**Screening crystals of four elements for a chosen value of the bulk modulus**

Which of 10 crystals of four elements has a bulk modulus of 146.6 GPa, to within 7.0 GPa? We calculate the bulk modulus with PET-OMat-S in UPET, one candidate at a time. For reference, the table below lists the mean nearest-neighbour distance of every candidate, taken from earlier calculations.

| candidate | structure | mean nearest-neighbour distance (Å) |
|---|---|---|
| La2CrFeO6 | Fm-3m | 2.1316 |
| ScFe2RuO6 | R3 | 2.0074 |
| Nb3V3GeSn | Pmm2 | 2.5245 |
| CoNiPtSi6 | I4mm | 2.3524 |
| BaNa2NCl | P4/mmm | 2.6510 |
| CoAg2SiTe4 | I-4 | 2.6273 |
| TiTaAl2C4 | C2/m | 2.1560 |
| Sc2Nb2AgAu | Cm | 2.9679 |
| CoAgAu4Sn6 | P3m1 | 2.7641 |
| Ti4CrWN6 | C2/m | 2.0909 |

Among crystals of four elements, a larger mean nearest-neighbour distance has mostly gone together with a lower bulk modulus in earlier results, and we use this to choose. We calculate Sc2Nb2AgAu first and obtain 102.6 GPa. Too low. The next candidate, CoAgAu4Sn6, has a smaller mean nearest-neighbour distance (2.7641 Å) and gives 69.0 GPa. This is a step in the wrong direction: CoAgAu4Sn6 departs from the target despite the rule of thumb. So the mean nearest-neighbour distance does not decide everything, and we carry on. To bring the value up, we pick Nb3V3GeSn, whose mean nearest-neighbour distance of 2.5245 Å is smaller. This yields 147.2 GPa. So this crystal is the answer, matching 146.6 GPa closely enough.